Which share of In replaced by Ga gives InS (Pnnm) the wanted maximum zone-centre vibration frequency

We search for the share of In replaced by Ga that brings the maximum zone-centre vibration frequency of InS (Pnnm) to 337.61 cm⁻¹, allowing 3.00 cm⁻¹, using PBEsol in VASP 6.6.1. We can run the calculation at 0, 25, 50, 75 and 100 %, but not at any other setting.

The first run, at 75 %, gives 373.10 cm⁻¹. This is too high, and one run does not show which way to go. A second run at 100 % gives 385.29 cm⁻¹.

A straight line through the last two runs reaches the target at about 2 %. The nearest available setting is 0 %, which gives 317.67 cm⁻¹. The straight line through the last two results meets the target at roughly 29 %. Running at the nearest setting, 25 %, gives 337.91 cm⁻¹. The result is close enough to 337.61 cm⁻¹, and no further runs are needed.